Which of 13 crystals of space group Fd-3m has an elastic constant C11 of 282 GPa, to within 10 GPa? We calculate the elastic constant C11 one candidate at a time with MACE-MPA-0 in MACE.

Here are the volumes per atom of the candidates, from calculations done before.

| candidate | volume per atom (Å³) |
|---|---|
| Lu2Zr2O7 | 13.0 |
| Ta2Zn2O7 | 12.5 |
| Hg2Ir2O7 | 12.7 |
| KRu2S6 | 22.2 |
| Sn2As2O7 | 12.6 |
| Ga2Ge2O7 | 9.9 |
| RbOs2S6 | 23.5 |
| Hf3N4 | 13.1 |
| Lu2Hf2O7 | 12.7 |
| Sc2Sn2O7 | 12.1 |
| Co3Se4 | 17.5 |
| MgNiO2 | 9.7 |
| Sn3N4 | 13.3 |

The choice is guided by a trend seen in earlier results for crystals of space group Fd-3m: a larger volume per atom mostly means a lower elastic constant C11.

We start with Lu2Zr2O7, which gives 315 GPa. The result is above the target. Next is Sn3N4, with a larger volume per atom of 13.3 Å³, which gives 235 GPa. We need a higher value, so we choose Hf3N4 with its smaller volume per atom of 13.1 Å³. It gives 278 GPa. The search ends here, since this crystal is the one sought.